Using LDA calculations in Quantum ESPRESSO 7.5, one crystal at a time, we look among 8 crystals of space group I-4m2 for a formation energy of -0.088 eV/atom, within 0.020 eV/atom.

From earlier calculations we have the volume per atom for each candidate. These values are shown below.

```
candidate  volume per atom (Å³)
Ga3SbP2                  22.087
Al2GaAsN2                13.793
ZnHg6S7                  23.697
Ga3SbN2                  15.772
GaIn2Sb3                 31.430
GaSi                     16.119
NbNiRuSi2                13.370
Ga3SbAs2                 23.897
```

The search is guided by a trend seen in earlier results for crystals of space group I-4m2. In these, the ones with a larger volume per atom mostly have a higher formation energy as well.

1. First we calculate Ga3SbAs2 and obtain a formation energy of -0.222 eV/atom.
2. That falls short, so we pick a candidate with a larger volume per atom, namely GaIn2Sb3 (31.430 Å³), which yields -0.085 eV/atom.

The result meets the condition, so this is the crystal sought, found after two runs.